Finding the biaxial strain in the (0001) plane that gives TiNb3Al4Ru8 (R-3m) a chosen density

At what biaxial strain in the (0001) plane does the density of TiNb3Al4Ru8 (R-3m) come to 8.87 g/cm³, within 0.02 g/cm³? I answered this with MS2 calculations in VASP. It should be said that runs could only be carried out at -1.2, 0, +1.2 and +2.4 %, and no intermediate settings were considered.

At 0 %, the first calculation gives 8.99 g/cm³. It is known that stretching a crystal usually lowers its density. As the result up to this point was too high, this pointed towards +2.4 %, which gave 8.72 g/cm³. A linear estimate based on the last two runs gives about +1.1 %. The nearest available setting is +1.2 %, and there the result is 8.86 g/cm³. This lies close enough to the target of 8.87 g/cm³, and the search was therefore stopped after three runs.

The runs are set out below in the order they were done.

| strain (%) | density (g/cm³) |
|---|---|
| 0 | 8.99 |
| 2.4 | 8.72 |
| 1.2 | 8.86 |